Pressure required for a target mean nearest-neighbour distance in AlAgTe2 (I-42d)

To find at which pressure the mean nearest-neighbour distance of AlAgTe2 (I-42d) comes to 2.6408 Å, within 0.0030 Å, we ran calculations with PBEsol in Quantum ESPRESSO 7.5. Calculations can be run only at the following settings: 0, 1.5, 3 and 4.5 GPa.

At 0 GPa, the first calculation gives 2.6631 Å. With the result too high, the choice of the next setting follows from the fact that pressure usually brings the atoms closer together. Running 3 GPa gives 2.6184 Å. A linear estimate from the last two runs puts the target at about 1.5 GPa. We run the nearest available setting, 1.5 GPa, and get 2.6394 Å. This meets the tolerance, and no further runs are needed.